Choice of the biaxial strain in the (001) plane for a given in-plane stress of SrZn2Ge2 (I4/mmm)

The aim is to find the biaxial strain in the (001) plane at which SrZn2Ge2 (I4/mmm) has an in-plane stress of -0.502 GPa, to within 0.100 GPa. Calculations use SevenNet-0 in SevenNet. The available settings are -2, -1, +1 and +2 %. No other settings can be run.

The search begins at +2 %, which gives 0.909 GPa. The value so far is too high. Since more stretching needs more tensile stress, the next setting is -1 %. It gives -0.519 GPa. The result meets the target of -0.502 GPa within the tolerance. The search ends after two runs.